The task was to find the pressure at which the lattice parameter c of LaCuS2 (P2_1/c) reached 6.72 Å, within 0.01 Å. This was answered with calculations using PBEsol in VASP 6.6.1. Calculations were possible only at 0, 4, 8 and 16 GPa, so the search was restricted to these settings.

The search began with a run at 0 GPa and a result of 6.82 Å. Because pressure usually shortens the lattice parameters, a value that was too high pointed towards 8 GPa. The run at 8 GPa gave 6.66 Å.

A straight line through the last two runs reached the target at about 5.0 GPa. The nearest available setting was 4 GPa, which gave 6.73 Å. With this result inside the tolerance, the search was complete after three runs.